At which strain along [100] under uniaxial stress does the minimum direct gap of Si3GeO8 (P2/m) reach 3.70 eV, within 0.01 eV? PBE calculations in GPAW 26.7.0 answer this. Before the property calculations, each structure was relaxed with PBEsol. The available settings are -2.4, -1.6, -0.8 and 0 %, and no others.

The first run, at 0 %, gives 3.66 eV. The first run used an end setting of the range and its result was too low, so only settings on one side remain. The next is −1.6 %, which gives 3.75 eV.

A straight line through the last two results points to roughly −0.71 %. We take −0.8 %, the nearest setting available, and get 3.70 eV. That meets the target 3.70 eV within the tolerance. Search complete after three runs.